This search looks for the share of As replaced by P that gives LiZnAs (half-Heusler) a density of 4.40 g/cm³. The tolerance is 0.05 g/cm³. Each run uses PBE in the unnamed code. Settings are fixed in advance. They are 0, 25, 50, 75 and 100 %, and runs are possible at these only.

The search starts at 75 %. The result is 3.89 g/cm³.
The result lies below the target. A second setting is needed to see the trend. At 100 %, the value is 3.61 g/cm³.
The last two runs define a straight line. It meets the target near 29 %. The run is made at 25 %, the nearest setting, and gives 4.38 g/cm³.
This is within the tolerance. The search ends.